We search 15 crystals that contain aluminium for a maximum lasting d-shell moment of 3.246 μB, within 0.020 μB, with one PBEsol+DMFT calculation in w2dynamics per candidate. Structural relaxation was carried out beforehand with r2SCAN. The calculations assume a paramagnet at 600 K. Values of maximum instantaneous d-shell moment for all candidates, taken from earlier calculations, are as follows.

| candidate | structure | max. instantaneous moment of a d shell (μB) |
|---|---|---|
| Al3Co2 | P-3m1 | 1.3 |
| Al2Ru | Cmcm | 1.4 |
| Al4CuMo | I4/mmm | 1.7 |
| Al2NiPt | Heusler | 0.9 |
| Al3Ni2 | P-3m1 | 0.9 |
| AlCuO2 | P6_3/mmc | 0.4 |
| Ti3AlN2 | P6_3/mmc | 1.5 |
| MnAlCo2 | Heusler | 3.5 |
| V2Al | I4/mmm | 1.9 |
| NbAlCo2 | Heusler | 1.7 |
| Ta3NbAl12 | Im-3m | 1.7 |
| Al2CuRu | P4/mmm | 1.3 |
| TiAl2 | Cmcm | 1.7 |
| TiAlCu | Imma | 1.7 |
| TiAl2W5 | P-4m2 | 1.6 |

Previous results for crystals that contain aluminium link a larger maximum instantaneous d-shell moment mostly to a larger maximum lasting d-shell moment, and the choice is based on this.

The first candidate, Ti3AlN2, gives 0.138 μB. Too low. The next candidate has a larger maximum instantaneous d-shell moment: MnAlCo2, at 3.5 μB, gives 3.237 μB. It is thus the crystal sought, identified after two runs.